Tuning the minimum direct gap of W4Se5S3 (P3m1) through the biaxial strain in the (0001) plane

Using tblite 0.8.0 with GFN1-xTB, we search for the biaxial strain in the (0001) plane at which the minimum direct gap of W4Se5S3 (P3m1) equals 1.30 eV to within 0.03 eV. Keep in mind that runs are possible at -2, -1, 0, +1 and +2 % and at no other settings.

Our starting point is 0 %. There the result is 1.57 eV. That lies above the target. To see which direction helps, we add a run at +2 %, and obtain 1.30 eV. The result is within the tolerance of the target value, so no further runs are needed. In total the search took two runs.